I am looking for a crystal among 11 crystals that contain nitrogen whose effective hole mass is 0.303 mₑ, give or take 0.040 mₑ. Each candidate is calculated separately with r2SCAN in VASP. The crystal structures were relaxed beforehand with PBE. The table below lists the band gap of each candidate from earlier calculations.

```
candidate   structure  band gap (eV)
Sc4GaN5          C2/m          0.848
Al4Ga4P7N          Cm          0.548
YGaIn2N4           Cm          0.722
Sc5In3N8         Pmm2          1.332
Sc3InN4          C2/m          1.371
Y3Al3In2N8         Cm          1.780
YAlBN3           P3m1          1.747
Sc2Al3BN6        P3m1          2.610
Si3N4          P6_3/m          4.902
SiGe5N8          R-3m          2.554
AlInB2N4         P3m1          0.927
```

I picked the candidate using earlier results for crystals that contain nitrogen, where the effective hole mass is mostly larger when the band gap is larger. The first candidate is Y3Al3In2N8, with an effective hole mass of 1.637 mₑ. That is too high, so the next candidate should have a smaller band gap. I chose Al4Ga4P7N, whose band gap is 0.548 eV. It gives 0.296 mₑ. This crystal meets the criterion, so I stopped after two runs.